## Strain along [0001] under uniaxial stress as a control on the density of InAuTeSe (R3m)

This search targets a density of 6.54 g/cm³, within 0.01 g/cm³, for InAuTeSe (R3m). The variable is the strain along [0001] under uniaxial stress, and PBE calculations in GPAW supply each value. We restrict the runs to 0, +0.8, +1.6 and +2.4 %, and no intermediate settings are computed.

We begin at +1.6 % and obtain 6.59 g/cm³. The search now has a value that is too high. Because stretching a crystal usually lowers its density, it turns to +2.4 %, and this run produces 6.54 g/cm³. The value now falls within the tolerance, which ends the search after two runs.